To find a crystal among 14 crystals that contain vanadium with a formation energy of -0.8050 eV/atom, within 0.0500 eV/atom, the candidates were calculated one by one with WC, using GPAW 26.7.0. The following table lists the known mean atomic mass of each candidate.

| candidate | mean atomic mass (u) |
|---|---|
| Ti2VC3 (P-3m1) | 30 |
| VH (rock salt) | 26 |
| V3Al (Pm-3n) | 45 |
| Li2NbVO6 (R3) | 25 |
| TaVW2 (Pmmm) | 150 |
| NbVN2 (Pmm2) | 43 |
| Nb2VC3 (P-3m1) | 45 |
| Ta2VC3 (P-3m1) | 75 |
| VMoSi3Ge (Amm2) | 51 |
| VN (NiAs type) | 32 |
| VN (rock salt) | 32 |
| VB2 (P6/mmm) | 24 |
| VAlFe2 (Heusler) | 47 |
| VPt (CsCl type) | 123 |

Earlier results for crystals that contain vanadium showed that those with a higher mean atomic mass mostly had a higher formation energy, and this guided the choice of candidates.

1. For the first candidate, Nb2VC3, the calculation gave a formation energy of -0.5647 eV/atom.
2. This was too high, so a crystal with a lower mean atomic mass was tried next: Ti2VC3, with a mean atomic mass of 30 u. It gave -0.7816 eV/atom.

It was thus the crystal the search had aimed at, and no further candidates were examined.